The task is to find which of 11 crystals that contain hafnium has a formation energy of -1.04 eV/atom, within 0.03 eV/atom. The formation energy is calculated for one candidate at a time with r2SCAN in GPAW.

The table below collects the volume per atom of all candidates, as obtained in earlier calculations.

| candidate | volume per atom (Å³) |
|---|---|
| ZrHfTi2Si4 (Pmm2) | 16.5 |
| HfNi2 (cubic Laves) | 13.5 |
| HfTiC2 (R-3m) | 11.4 |
| HfNbRe2 (C2/m) | 16.7 |
| HfAu2Sn (Heusler) | 19.8 |
| Ca3Hf3Sn2C2 (P-4m2) | 20.7 |
| HfTi2V2Si3 (Pmmm) | 14.9 |
| HfH2 (I4/mmm) | 8.7 |
| HfTaB2 (P4/mmm) | 13.0 |
| HfNbC2 (P4/mmm) | 11.8 |
| HfNbRu2Mo4 (P4/mmm) | 15.9 |

In crystals that contain hafnium, the formation energy is mostly higher when the volume per atom is larger, as earlier results show. The search uses this trend to pick candidates. The first candidate is HfAu2Sn, with a formation energy of -0.26 eV/atom. The result lies above the target. Next is HfTiC2, whose volume per atom of 11.4 Å³ is smaller, and the calculation gives -1.03 eV/atom. This crystal is the one that was looked for, and the search ends after two runs.